## Crystal selection by transverse speed of sound among crystals that contain arsenic

Target: transverse speed of sound of 2.628 km/s, tolerance 0.040 km/s. Candidates: 12 crystals that contain arsenic. Method: PET-OMAD-S. Program: UPET. Calculations are made one candidate at a time.

The candidates and their mean nearest-neighbour distance, as obtained in earlier calculations:

```
candidate      structure  mean nearest-neighbour distance (Å)
Al2InAs2N          I-4m2                                2.255
Hg2BiSbAs2            Pm                                2.823
AlGaSbAs              Pc                                2.502
AlGaInAs3           Imm2                                2.492
Ga3In4As2P5          R3m                                2.472
K2Ca2SbAs           P4mm                                3.129
CaNi2As2          I4/mmm                                2.496
Sc5GaAs6          P4/mmm                                2.690
Ga2AsP             I-42d                                2.381
Mg6SbAs3              Cm                                2.677
Al3Ga2InAs3P3         P1                                2.406
AlB3As2P2            R3m                                2.036
```

In earlier results for crystals that contain arsenic, crystals with a larger mean nearest-neighbour distance mostly had a lower transverse speed of sound, and this is used to direct the search. Run 1, Al3Ga2InAs3P3: 2.992 km/s. Since the value exceeds the target, the search moves to a larger mean nearest-neighbour distance. AlGaSbAs, at 2.502 Å, gives 2.563 km/s. From a linear estimate, the target corresponds to a mean nearest-neighbour distance near 2.487 Å. AlGaInAs3, with 2.492 Å, is the nearest remaining choice and gives 2.481 km/s. AlGaInAs3 moves the result in the wrong direction. The rule based on mean nearest-neighbour distance does not hold in this case, and the search is continued. Since the value falls short of the target, the search moves to a smaller mean nearest-neighbour distance. Ga3In4As2P5, at 2.472 Å, gives 2.638 km/s. With 2.638 km/s, Ga3In4As2P5 fulfils the condition, and the search ends after four runs.